At which biaxial strain in the (0001) plane does the band gap of Cd4Te2SeS (P3m1) reach 0.552 eV, within 0.009 eV? Calculations with r2SCAN+D3(BJ) in GPAW answer this. All calculations use crystal structures relaxed previously with r2SCAN. The available settings are limited to -1.5, -0.75, 0, +0.75 and +1.5 %.

The search starts at 0 %, which gives 0.577 eV.

Too high, but the direction is not yet known, so the next run is at -0.75 %. It gives 0.533 eV. Settings -0.75 % and 0 % are neighbours, and the target of 0.552 eV lies between their results. Neither result falls within the tolerance. The closest is -0.75 %, with 0.533 eV. A linear interpolation between the two reaches the target at about -0.43 %.